# Which pressure gives In4BiSb3 (I4mm) the wanted density

The goal is the pressure that brings the density of In4BiSb3 (I4mm) to 7.35 g/cm³, with a tolerance of 0.02 g/cm³. The runs use r2SCAN in the unnamed code. For this question, the workflow performs runs at 0, 0.5, 1, 1.5 and 2 GPa and at no intermediate setting.

We start at 0 GPa and obtain 7.04 g/cm³. Because pressure raises the density, a result that is too low points to 1 GPa as the next setting. That run gives 7.31 g/cm³.

We keep the direction and extend the step to 1.5 GPa. The result is 7.42 g/cm³. Both neighbouring settings, 1 GPa and 1.5 GPa, miss the tolerance, although their results lie on either side of the target of 7.35 g/cm³. Of the two, 1 GPa is closer, with 7.31 g/cm³. A linear estimate puts the target at about 1.18 GPa.

The runs described above appear below in the order in which they were carried out.

| pressure (GPa) | density (g/cm³) |
|---|---|
| 0 | 7.04 |
| 1 | 7.31 |
| 1.5 | 7.42 |